We want to find the strain along [001] under uniaxial stress at which Fe2CoNi5 (Pmmm) has a density of 8.63 g/cm³, give or take 0.01 g/cm³. To do so, we run calculations with MEAM in LAMMPS 22 Jul 2025. The calculations can only be carried out at a fixed set of settings, namely -2.4, -1.2, 0 and +1.2 %.

The search opens at 0 %, with a result of 8.57 g/cm³. The value so far is too low. Since stretching a crystal usually lowers its density, the next setting to try is -1.2 %, on the side this points to. It gives 8.60 g/cm³. Following a straight line through the latest two runs leads to roughly -2.4 %. At -2.4 %, the closest setting, the value is 8.63 g/cm³. This result is within the tolerance, which brings the search to an end.